Problem: find the biaxial strain in the (001) plane for which the mean nearest-neighbour distance of ZrO2 (Pca2_1) equals 2.1175 Å within a tolerance of 0.0020 Å. Calculations use rigid-ion Morse in LAMMPS. Consider only -2, -1, 0, +1 and +2 %, since runs at any other setting are not possible here.

A first calculation at -1 % gives 2.0968 Å.

The current result is too low. It is known that stretching a crystal usually moves its atoms apart. The search therefore moves to 0 %, which gives 2.1069 Å.

Drawing a straight line through the last two results puts the target near +1.0 %. The closest setting available is +1 %. It gives 2.1173 Å.

The result is within the tolerance of the target value, so no further run is needed. The search took three runs.

The runs described above are listed below in the order in which they were made.

```
strain (%),mean nearest-neighbour distance (Å)
-1,2.0968
0,2.1069
1,2.1173
```